The target is a density of states near the Fermi level of 0.548 states/eV per atom for Nb4W3Mo (Pm), with a tolerance of 0.004 states/eV per atom. The biaxial strain in the (001) plane is varied, and each setting is calculated with r2SCAN in VASP 6.6.1. Only the values -4.5, -3, -1.5 and 0 % can be sampled in the calculations.

We start at 0 %. The result is 0.634 states/eV per atom. Run one used the outermost setting, and the value came out too high. The remaining settings are all on one side. The search moved to -1.5 %. This run gave 0.594 states/eV per atom.

A straight line through the last two runs reaches the target at about -3.2 %. The nearest available setting is -3 %, which gives 0.559 states/eV per atom. Not far enough yet. Continuing in the same direction, the run at -4.5 % gives 0.548 states/eV per atom. This meets the target of 0.548 states/eV per atom within the tolerance. The search ends.